# Finding the biaxial strain in the (001) plane that gives Si2Ge (I-4m2) a set strain normal to the plane

Goal: a strain normal to the plane of 0.36 % ± 0.08 % for Si2Ge (I-4m2), by varying the biaxial strain in the (001) plane. Calculations: PBEsol, GPAW 26.7.0. The calculations can be run at -1, -0.5, +0.5 and +1 % and at no other setting.

At -1 %: 0.79 %. So far the value is too high, and a crystal that is stretched in a plane usually gets thinner across it. This points to -0.5 %, giving 0.40 %. The target of 0.36 % is met within the tolerance, and the search stops here.